### Finding the shear strain between [100] and [001] that gives Cd8Se7S (Pm) a chosen mean nearest-neighbour distance

What shear strain between [100] and [001] brings the mean nearest-neighbour distance of Cd8Se7S (Pm) to 2.590 Å? We accept anything within 0.001 Å and find it with Stillinger-Weber calculations in LAMMPS. The settings we can run are 0, +2.25, +4.5 and +6.75 %, and those are the only ones available to us.

We begin at 0 %, which gives 2.596 Å. Starting at the edge of the available settings gave a value above what we want. Nothing lies past that edge, so the search can only continue inward, with +2.25 %. That run gives 2.594 Å. From the last two runs, a linear estimate says about +6.7 %. We go to +6.75 %, as close as we can get, and the result is 2.585 Å. Putting a straight line through the last two results puts the target at roughly +4.3 %. The closest setting is +4.5 %, and there we get 2.590 Å. Close enough, so no further runs are needed.